### Finding a crystal of chosen effective hole mass among crystals that contain cadmium

One candidate at a time, the effective hole mass of 11 crystals that contain cadmium is calculated with r2SCAN in GPAW until one comes to 0.46 mₑ within 0.01 mₑ. For each candidate, the minimum direct gap from earlier calculations is as follows.

```
candidate           minimum direct gap (eV)
AlInCdTe2S2 (C2)                        1.6
ZnCd2SeS2 (Imm2)                        1.6
Mg2ZnCdSeS3 (Cm)                        2.6
Li2CdSnS4 (Pmn2_1)                      2.5
ZnCd3S4 (Pm)                            1.7
Zn2CdSe3 (Cmc2_1)                       1.6
ZnIn4CdSe8 (C2)                         1.4
Cd2HgSeS2 (Imm2)                        0.7
Mg3CdSeS3 (Amm2)                        2.5
ZnCdO2 (P-4m2)                          0.3
Zn3CdSe3S (R3m)                         1.7
```

Among crystals that contain cadmium, a larger minimum direct gap has mostly gone with a larger effective hole mass in earlier results. The choice follows this.

1. Starting with Zn2CdSe3, the calculated effective hole mass is 0.31 mₑ.
2. That is too low. The next candidate has a larger minimum direct gap: Li2CdSnS4 (2.5 eV), which gives 0.70 mₑ.
3. As the value is above the target, ZnCd3S4 is chosen next for its smaller minimum direct gap of 1.7 eV. It yields 0.46 mₑ.

This crystal is the one sought, and the search ends.